## ZnCdTe2 (I-42d): reaching a target ionisation energy by varying the thickness of a film with (110) faces

For ZnCdTe2 (I-42d), we look for the thickness of a film with (110) faces that brings the ionisation energy to 5.248 eV, allowing a tolerance of 0.002 eV. Each run is a PBEsol calculation in GPAW. We are restricted here to a fixed set of settings, namely 4.4, 6.7, 8.9 and 11.1 Å.

Our starting point is 4.4 Å. There the result is 5.393 eV. Too high at the first, end-of-range setting. That leaves settings on one side only. The next, 8.9 Å, gives 5.248 eV. With this, the target of 5.248 eV is met within the tolerance, and we stop.